### Matching a target Young's modulus within crystals of three elements

Task: among 12 crystals of three elements, find one with a Young's modulus of 212.6 GPa, within 5.0 GPa. I compute one candidate at a time, using PET-OMat-S in UPET.

Earlier calculations give the volume per atom of each candidate:

| candidate | structure | volume per atom (Å³) |
|---|---|---|
| TbYAl8 | Imm2 | 19.121 |
| Pd4Pt2Ge3 | Amm2 | 15.669 |
| Cr4GaIn | P4/nmm | 13.722 |
| Ti4NiP | P4/mcc | 14.726 |
| Hg2Re2O7 | Fd-3m | 13.106 |
| NiRe2Sn | Ama2 | 15.485 |
| Rh4SiAs | R-3m | 15.227 |
| Ge3SeS2 | P2/m | 21.032 |
| LaLuO3 | P-6m2 | 20.011 |
| TiMoN2 | P312 | 9.912 |
| TiNbCu2 | Pmmm | 14.711 |
| Ni3Ag4Ir | R3m | 14.693 |

Earlier results for crystals of three elements show that those with a larger volume per atom mostly have a lower Young's modulus. I use this to choose candidates.

Starting with TiMoN2: 453.6 GPa. Too high. Moving to a larger volume per atom, the next choice is Pd4Pt2Ge3 (15.669 Å³), which yields 99.1 GPa. Linear estimate: the target lies near a volume per atom of 13.826 Å³. The closest remaining candidate is Cr4GaIn (13.722 Å³), which gives 190.1 GPa. A linear estimate gives a volume per atom of about 13.241 Å³. Among the remaining candidates, Hg2Re2O7 is closest with 13.106 Å³. It gives 215.9 GPa. So this is the one, and I stop here.